Selecting from crystals of two elements by density

Which of 13 crystals of two elements has a density of 7.449 g/cm³, within 0.500 g/cm³? The density is calculated for one candidate at a time with r2SCAN in GPAW 26.7.0.

The table below gives the known mean atomic mass for every candidate.

| candidate | mean atomic mass (u) |
|---|---|
| NbAg (Pmma) | 100.4 |
| SiGe5 (I-4m2) | 65.2 |
| Pt2Ge (P6_3/mmc) | 154.3 |
| Cu5Mo (P6_322) | 68.9 |
| MgSn (rock salt) | 71.5 |
| Al3Ag (Cu3Au type) | 47.2 |
| LaPd5 (P6/mmm) | 111.8 |
| SrIn (CsCl type) | 101.2 |
| AuSb2 (fluorite) | 146.8 |
| WMo (R-3m) | 139.9 |
| AlP (rock salt) | 29.0 |
| TiMo (Cmme) | 71.9 |
| NaS (P-62m) | 27.5 |

Previous calculations on crystals of two elements show that a higher density is mostly found together with a higher mean atomic mass. The next candidate is chosen with this in mind. The first result, for WMo, is 14.296 g/cm³. The value lies above the target. Moving to a lower mean atomic mass, the next choice is MgSn (mean atomic mass: 71.5 u), with the result 4.545 g/cm³. The straight line through the two most recent results reaches the target near a mean atomic mass of 91.9 u. NbAg, with 100.4 u, is the closest candidate left. Its result is 9.598 g/cm³. The last value being too high, TiMo follows, with a lower mean atomic mass of 71.9 u. It returns 7.347 g/cm³. This candidate satisfies the target within the tolerance, which completes the search after four runs.